Using SIESTA 5.4.2 with LDA, we determine the strain along [1-100] under uniaxial stress at which the minimum direct gap of W3Te4Se2 (P3m1) comes to 0.41 eV, allowing a tolerance of 0.01 eV. Relaxation of the crystal structures had been carried out earlier, with r2SCAN+rVV10. Runs are limited to -1.6, -0.8, 0, +0.8 and +1.6 %, and no intermediate settings are available.

The initial calculation at +0.8 % yields 0.30 eV.

This is too low, and a single run does not show which way to go, so a second run is made at +1.6 %. It gives 0.27 eV.

Drawing a straight line through the two most recent points gives about -2.13 % for the target. The closest setting we can use is -1.6 %, and it yields 0.41 eV.

This lies within the tolerance, and the search is complete after three runs in total.

All runs mentioned in this section appear in the table that follows, arranged in the order of their execution.

| strain (%) | minimum direct gap (eV) |
|---|---|
| 0.8 | 0.30 |
| 1.6 | 0.27 |
| -1.6 | 0.41 |